Minimum direct gap of Si3Ge3N8 (R3) as a function of biaxial strain in the (10-10) plane

This section determines the biaxial strain in the (10-10) plane for which the minimum direct gap of Si3Ge3N8 (R3) is 4.54 eV within 0.03 eV. All runs use HSE06@PBE in GPAW. Before the calculations, the structures were relaxed using PBE. Runs are available at -1.2, 0, +1.2 and +2.4 % and at no intermediate or further settings.

Starting at 0 %, the calculated value is 4.43 eV. Too low a value was obtained. With only one run the direction is unknown, so a second one is done at -1.2 %. It gives 4.56 eV. The result is within the tolerance, which ends the search. In total, two runs were needed. Interpolated between the calculated points, the setting for exactly 4.54 eV is about -1.02 %.